We seek, among 12 crystals that contain tantalum, a crystal whose mean nearest-neighbour distance is 2.645 Å to within 0.030 Å. Each candidate is calculated in turn using PBEsol in GPAW 26.7.0.

For all candidates, the mean atomic mass is available beforehand:

```json
[
  {"candidate": "Ta3Pt3SiGe2 (P-6)", "mean atomic mass (u)": 144.60},
  {"candidate": "Ta3Ge (Pm-3n)", "mean atomic mass (u)": 153.87},
  {"candidate": "TaVBe2C2 (P-6m2)", "mean atomic mass (u)": 45.66},
  {"candidate": "TaNbP2 (R-3m)", "mean atomic mass (u)": 83.95},
  {"candidate": "TaCu3Te4 (P-43m)", "mean atomic mass (u)": 110.25},
  {"candidate": "TaRuCN (P3m1)", "mean atomic mass (u)": 77.01},
  {"candidate": "KTaO3 (cubic perovskite)", "mean atomic mass (u)": 53.61},
  {"candidate": "Ta2Nb3VN6 (P3m1)", "mean atomic mass (u)": 64.63},
  {"candidate": "HfTaSi2 (Pmmn)", "mean atomic mass (u)": 103.90},
  {"candidate": "TiTaMo2 (P4/mmm)", "mean atomic mass (u)": 105.18},
  {"candidate": "TiTaO4 (Cmmm)", "mean atomic mass (u)": 48.80},
  {"candidate": "SrTaTe3 (P6_3/mmc)", "mean atomic mass (u)": 130.27}
]
```

Among crystals that contain tantalum, a higher mean atomic mass mostly goes with a larger mean nearest-neighbour distance, according to earlier results. The search uses this rule. We begin with SrTaTe3 and obtain 2.959 Å. This result is too high. A crystal with a lower mean atomic mass is tried next. That is TaNbP2, with a mean atomic mass of 83.95 u. It gives 2.508 Å. The line through the two most recent results reaches the target near a mean atomic mass of 98.02 u. We take HfTaSi2 (103.90 u) and obtain 2.622 Å. Since this agrees with the target 2.645 Å, the crystal sought has been found.